At which strain along [001] under uniaxial stress does the density of Ga4B3P7 (Cm) come to 3.72 g/cm³, within 0.01 g/cm³? Calculations with PBE in VASP are used to answer this. The available settings are limited to -1.5, 0, +1.5 and +3 %.

The initial run is at +1.5 %. It gives 3.76 g/cm³.

So far the result is too high. It is known that stretching a crystal usually lowers its density. This points to +3 % as the next setting, and it gives 3.72 g/cm³. This is within the tolerance, and the search ends here.